## Finding the thickness of a film with (010) faces that gives MgSiN2 (Pna2_1) a chosen electron affinity

At what thickness of a film with (010) faces does the electron affinity of MgSiN2 (Pna2_1) come to 2.53 eV, within 0.02 eV? To answer this, we carried out LAK calculations with VASP 6.6.1. The geometries entering these calculations come from a prior relaxation with PBE. Only the settings 6.5, 9.7, 13 and 16.2 Å are accessible in these calculations.

The first run, at 16.2 Å, gives 2.21 eV. Because the first run was made at an extreme setting and its value came out too low, the search can move in one direction only. With 9.7 Å, the result is 2.33 eV. The last step went in the right direction but not far enough, so the next run goes further, to 6.5 Å. It gives 2.52 eV. This is within the tolerance of the target, and the search ends here.